The question addressed here is what share of Sb replaced by As gives AlGa2In2Sb5 (Cm) a lattice parameter b of 4.4834 Å, within 0.0200 Å. It is answered by a sequence of MACE-MPA-0 calculations in MACE 0.3.16. Calculations are available only at the following settings: 0, 40, 60, 80 and 100 %.

The search begins at 40 %, where the result is 4.3828 Å.

Being too low, this value calls for a second run, since the direction cannot be inferred from one point. At 80 % the result is 4.2409 Å.

Linear estimation from the two latest results suggests a setting of about 12 %. The nearest one available, 0 %, returns 4.4955 Å.

The deviation from the target is within the tolerance, and the search stops here.